**The share of Si replaced by Sn at which TiSi3O8 (P3m1) reaches a set lattice parameter a**

The lattice parameter a of TiSi3O8 (P3m1) depends on the share of Si replaced by Sn. The aim is a value of 5.92 Å, within 0.04 Å. The runs use MACE-MPA-0 in MACE 0.3.16. Calculations are available only at 0, 33.3, 66.7 and 100 %.

The starting point is 33.3 %. There the value is 5.71 Å. The target is higher than this. To learn which way to go, a second run is made at 100 %. It yields 6.24 Å. A straight line through the last two runs reaches the target at about 60 %. The nearest available setting is 66.7 %. It gives 5.94 Å. The target of 5.92 Å is reached within the tolerance. The search ends after three runs.

The table below lists all runs described above, in the order in which they were made.

```
share replaced (%)  a (Å)
33.3                 5.71
100                  6.24
66.7                 5.94
```